The task is to find, among 8 crystals of space group I-4, one with a minimum direct gap of 1.911 eV, give or take 0.200 eV. Candidates are calculated one by one with PBE0@PBE in GPAW. Each structure had first been relaxed with r2SCAN, a separate method from that used for the calculations themselves.

Each candidate comes with a known mean atomic mass, listed here:

```
candidate	mean atomic mass (u)
BAsO4	25
BaCaW2O8	56
Zn4SiSnO8	38
SiGeSn2O8	39
Ga2HgSe4	94
NaLaHfSnO6	56
Ga2HgS4	67
Ga2HgTe4	121
```

For crystals of space group I-4, past results indicate that the mean atomic mass and the minimum direct gap tend to move in opposite directions. A higher mean atomic mass therefore points to a smaller minimum direct gap, which informs the next choice. We start with BaCaW2O8, which gives 6.867 eV. To bring the value down, the next choice has a higher mean atomic mass: Ga2HgTe4, at 121 u, giving 1.973 eV. That settles it: this is the crystal that meets the target of 1.911 eV.